To find which of 13 crystals that contain magnesium has a band gap of 3.1 eV, within 0.1 eV, we run LDA calculations in FLEUR on one candidate at a time. The crystal structures were relaxed beforehand with another method, PBE. This table lists the known mean atomic mass of each candidate.

```json
[
  {"candidate": "MgCd3S4 (Amm2)", "mean atomic mass (u)": 61.2},
  {"candidate": "NaMgAs (P4/nmm)", "mean atomic mass (u)": 40.7},
  {"candidate": "MgSnN2 (R3m)", "mean atomic mass (u)": 42.8},
  {"candidate": "Mg2GeSnO6 (R3)", "mean atomic mass (u)": 33.6},
  {"candidate": "Mg3GeO4 (Cmmm)", "mean atomic mass (u)": 26.2},
  {"candidate": "Mg6SiGe2 (Immm)", "mean atomic mass (u)": 35.5},
  {"candidate": "MgO (P6_3/mmc)", "mean atomic mass (u)": 20.2},
  {"candidate": "Mg3ZnO4 (Cmmm)", "mean atomic mass (u)": 25.3},
  {"candidate": "Mg2PbSe2S (P-3m1)", "mean atomic mass (u)": 74.3},
  {"candidate": "MgHg4O5 (R3m)", "mean atomic mass (u)": 90.7},
  {"candidate": "MgZn2CdTe4 (P3m1)", "mean atomic mass (u)": 97.2},
  {"candidate": "MgZnHg2O4 (Pmmm)", "mean atomic mass (u)": 69.4},
  {"candidate": "MgSnN2 (P3m1)", "mean atomic mass (u)": 42.8}
]
```

Earlier results show a rule for crystals that contain magnesium: if the mean atomic mass is higher, the band gap is mostly smaller. The choice follows this rule.

The calculation for MgZnHg2O4, the first candidate, gives 0.0 eV.

That is too low, so the next crystal should have a lower mean atomic mass: MgO, with 20.2 u. It gives 3.2 eV.

This crystal meets the target within the tolerance, and the search ends after two runs.